# Search for a prescribed band gap among crystals that contain indium

This search identifies, among 12 crystals that contain indium, a crystal whose band gap equals 0.66 eV within 0.06 eV, calculating one candidate at a time (LDA, GPAW). Before these calculations, each structure was relaxed with r2SCAN. The mean atomic mass, already known, is listed for each candidate:

| candidate | structure | mean atomic mass (u) |
|---|---|---|
| YSc2InN4 | Pmm2 | 43.71 |
| AlIn2As2P | I-4m2 | 72.91 |
| Y3AlInN5 | Imm2 | 47.86 |
| LiInS2 | I4_1/amd | 46.47 |
| NbInO4 | P2/c | 45.29 |
| In2CdTe4 | P1 | 121.78 |
| InCu2Au2Sb | I4mm | 126.27 |
| In2AsP | Pmc2_1 | 83.88 |
| GaIn4Sb4As | Cm | 109.10 |
| Mg2In2CdSiO8 | Cm | 39.05 |
| GaIn2P3 | Imm2 | 65.38 |
| AlGaInBiSb4 | Aem2 | 113.44 |

Earlier results for crystals that contain indium show that a higher mean atomic mass mostly goes with a smaller band gap, which guides the choice.

In2AsP is tried first, with a band gap of 0.00 eV.

This is too low, so a crystal with a lower mean atomic mass follows: Y3AlInN5 (47.86 u), giving 0.84 eV.

The value is too high. GaIn2P3, with a higher mean atomic mass (65.38 u), gives 0.62 eV.

The search stops here: this is the crystal sought.